Using optB88-vdW in SIESTA, the shear strain between [11-20] and [1-100] was adjusted from run to run to bring the band gap of Li2MoGeO6 (R-3) to 2.00 eV, within 0.01 eV. The available settings are limited to 0, +1.5, +3 and +4.5 %.

Starting at 0 %, the value obtained is 2.03 eV. The first run used a setting at one end of the available range, and its value was too high. Only settings on one side therefore remain, and the next is +3 %, which gives 1.97 eV. Drawing a straight line through the last two results puts the target near +1.5 %. At +1.5 %, the nearest setting available, the value is 2.00 eV. That lies close enough to 2.00 eV, and the search stops after three runs.